Finding a crystal with a given mean nearest-neighbour distance among crystals of four elements

Using r2SCAN in VASP, we calculate the mean nearest-neighbour distance of 12 crystals of four elements one at a time until we find one that reaches 1.9425 Å within 0.0500 Å.

We already know the mean atomic mass of all the candidates, and it is given in the following table.

\begin{tabular}{lrr}
\hline
candidate & structure & mean atomic mass (u) \\
\hline
ScGeBiTe4 & I-4m2 & 119.6 \\
Ta2W4CN5 & Cm & 98.3 \\
AlWCO & P3m1 & 59.7 \\
Hf2Nb2CN3 & P4mm & 74.6 \\
ZrHfTiN3 & P3m1 & 59.9 \\
LiAgBi2O6 & R3 & 62.9 \\
Cs8TeSeS2 & C2/m & 111.2 \\
MnFeBi2O6 & R-3 & 62.5 \\
Ba3ZrHf2O9 & P4/mmm & 66.9 \\
Al2CuAgO4 & P-6m2 & 36.2 \\
MgSn2Pb2Te5 & P4mm & 131.4 \\
HfSi3Ge2C2 & Cmm2 & 54.0 \\
\hline
\end{tabular}

Earlier results for crystals of four elements show that those with a higher mean atomic mass mostly have a larger mean nearest-neighbour distance, and this guides our choice among the candidates.

The search opens with MnFeBi2O6, whose calculated mean nearest-neighbour distance is 2.0368 Å.

This is too high, so a crystal with a lower mean atomic mass is chosen next: AlWCO, with a mean atomic mass of 59.7 u. It gives 1.9093 Å.

This crystal thus meets the target of 1.9425 Å within the tolerance, and the search is complete after two runs.